### YAl3N4 (Cmmm): setting the band gap by share of Al replaced by In

Our goal here: a band gap of 0.3 eV for YAl3N4 (Cmmm), within 0.1 eV, by choosing the right share of Al replaced by In. All runs are done with PBE in VASP. The settings we are able to run are 0, 33.3, 66.7 and 100 %, and no others.

The first setting is 100 %, which gives 0.0 eV. The first run, at the outermost setting, gave a value that is too low. With that, the search can only move in one direction. Next comes 66.7 %, with a result of 0.3 eV. This is within the tolerance of the target, so the search stops here.